### Adjusting the biaxial strain in the (001) plane to reach a target density in Ta3NbC4 (C2/m)

The task is to find the biaxial strain in the (001) plane at which Ta3NbC4 (C2/m) has a density of 13.00 g/cm³, within 0.03 g/cm³. For this, calculations are made with LDA in SIESTA. For this question, the settings at which runs can be carried out are 0, +1, +2 and +3 %, and no others.

The search is started at 0 %, where 13.17 g/cm³ is obtained. The result obtained so far is too high. This can be corrected by using the fact that stretching a crystal usually lowers its density. On that basis +2 % is chosen, giving 12.80 g/cm³. From the last two runs, a straight line gives about +0.9 % for the target. The closest available setting, +1 %, is chosen, and 12.98 g/cm³ is found. The result is close enough to the target, 13.00 g/cm³, and no further runs are needed. In total, three runs were made.